We determine the biaxial strain in the (001) plane at which the density of WMoSe2S2 (Pm) reaches 7.581 g/cm³ within 0.020 g/cm³, using PBE+D3(BJ) calculations in the unnamed code. Calculations are available only at the following settings: -1, 0, +1 and +2 %.

The first run, at 0 %, gives 7.469 g/cm³.

The current value is too low. Since stretching a crystal usually lowers its density, the next run uses -1 % and gives 7.591 g/cm³. The target of 7.581 g/cm³ is thus reached within tolerance after two runs.